We search 9 crystals that contain titanium for one with a band gap of 2.48 eV, within 0.10 eV. One candidate at a time is calculated with r2SCAN+D3(BJ) in the unnamed plane-wave code.

The following table shows each candidate with its known mean atomic mass.

| candidate | structure | mean atomic mass (u) |
|---|---|---|
| Ti2CuAg | P4mm | 66.79 |
| SrTiO3 | R3c | 36.70 |
| Ti3GeC2 | P6_3/mmc | 40.04 |
| TiSiO4 | P-6m2 | 23.32 |
| TiMoN | I4_1md | 52.61 |
| Ti2W2Te3S5 | Cm | 83.88 |
| TiCd2SiO6 | Fm-3m | 39.68 |
| LiLaTi2O6 | P4/mmm | 33.76 |
| SrCaZrTiO6 | I-4 | 36.28 |

Earlier results for crystals that contain titanium show that those with a higher mean atomic mass mostly have a smaller band gap. This rule guides the choice of the next candidate.

1. Candidate 1 is TiSiO4, with a calculated band gap of 4.40 eV.
2. The value exceeds the target, so a crystal with a higher mean atomic mass comes next. For Ti3GeC2, with 40.04 u, the result is 0.00 eV.
3. Linear estimate from the last two results: mean atomic mass about 30.62 u. The nearest remaining candidate, LiLaTi2O6 at 33.76 u, gives 2.47 eV.

The value is within the tolerance. This crystal is therefore the one sought, and the search ends after three runs.